**The density of crystals that contain carbon and selection of a candidate with the target value**

For a set of 15 crystals that contain carbon, a candidate with a density of 7.959 g/cm³, within 0.400 g/cm³, was sought. The calculations were performed with UPET 0.3.1 and PET-OMat-S, one candidate at a time.

Values of the mean atomic mass, available for all candidates beforehand, are collected below.

```
candidate  structure  mean atomic mass (u)
HfMoSi2C4       P3m1                  47.3
SrCo2SeC        I4mm                  59.3
TaAlC2          P3m1                  58.0
TiTa2CN2       P-3m1                  75.0
Cr3Al2WC2       P3m1                  52.2
Ta6CN2          P312                 125.1
Mn3InC         Pm-3m                  58.3
GeSiC2          C2/m                  31.2
Al8C4S3O         R3m                  23.5
HfVWC2           R3m                  87.5
Ta2W3CN4       P-6m2                  98.1
Ta2Nb2CN2       Pmm2                  84.0
Mn6AlAgC2     P4/mmm                  48.9
ZrHfCN        P4/mmm                  73.9
Ti3Nb5C4        P3m1                  54.7
```

For crystals that contain carbon, earlier results indicate that the density is mostly higher when the mean atomic mass is higher. This relation was applied in selecting the candidates.

The calculation for Al8C4S3O, chosen as the first candidate, yielded 2.581 g/cm³. As the value was too low, Mn3InC was taken next because of its higher mean atomic mass of 58.3 u. A value of 8.052 g/cm³ was obtained. This crystal matches the target of 7.959 g/cm³ within the tolerance and was accordingly taken as the result of the search.